We wanted to find the biaxial strain in the (100) plane at which AlInP2 (P-4m2) had a minimum direct gap of 2.681 eV, give or take 0.020 eV. For that we ran B3PW91 in PySCF. All the crystal structures had been relaxed beforehand with PBEsol, and those were the structures the calculations used. Only the settings 0, +0.8, +1.6 and +2.4 % are admissible for the calculations.

To begin with we ran at 0 %, and the result was 2.953 eV. That first run, at the outermost setting, gave a value that was too high. Nothing lay past it, so we went the other way to +1.6 %, and the result was 2.672 eV. This was close enough to 2.681 eV, so no further runs were needed. Between the runs, an interpolation put exactly 2.681 eV at roughly +1.549 %.